Wanted is the strain along [100] under uniaxial stress at which the density of states near the Fermi level of Fe (I4/mmm) comes to 1.322 states/eV per atom, give or take 0.005 states/eV per atom. The answer comes from calculations with PBE in Quantum ESPRESSO. The available settings are limited to -1.6, -0.8, 0, +0.8 and +1.6 %.

A first calculation at 0 % yields 1.294 states/eV per atom. This is below the target. To learn which way to go, a second run is made at -0.8 %. It gives 1.268 states/eV per atom. The linear estimate from the last two runs is about +0.86 %. The next run uses the nearest available setting, +0.8 %, and gives 1.323 states/eV per atom. The result is close enough to the target. No further runs are needed.